# Target lattice parameter c for ScAlIn2O6 (R3): a scan over pressure

We seek the pressure for which the lattice parameter c of ScAlIn2O6 (R3) equals 13.90 Å within 0.03 Å. The calculations are done with PBEsol using GPAW 26.7.0. Calculations could be carried out at 0, 5, 10 and 15 GPa and at no other settings.

We begin at 0 GPa. The result is 14.06 Å. The value obtained so far is too high. Since pressure usually shortens the lattice parameters, the search moves to 5 GPa. This run gives 13.88 Å. The result is within the tolerance. No further runs are needed. The exact target of 13.90 Å would lie at roughly 4.44 GPa, by interpolation between the runs.